For Co4Pd (I4/mmm), the biaxial strain in the (100) plane giving a mean nearest-neighbour distance of 2.462 Å within 0.002 Å is searched for, using PET-OMat-S as implemented in UPET 0.3.1. The settings considered here are restricted to -1.5, -0.75, 0, +0.75 and +1.5 %.

The search is begun at 0 %, where 2.474 Å is found. It is known that stretching a crystal usually moves its atoms apart. With the current value too high, the calculation was therefore repeated at -0.75 %, which yielded 2.462 Å. The result is therefore sufficiently close to the target of 2.462 Å, and no further runs were needed.